The question for WMoN2 (Cm) is at which share of Mo replaced by Al its formation energy reaches -0.3888 eV/atom, within 0.0090 eV/atom. We answer it with PET-OMat-S calculations in UPET 0.3.1. The choice is restricted to the settings we can actually run, which are 0, 33.3, 66.7 and 100 %.

First up is 66.7 %, giving -0.5454 eV/atom. That is too low, and one run does not show which way to move, so the second run goes at 0 %. It gives -0.3833 eV/atom. That is inside the tolerance, so the search stops here after two runs.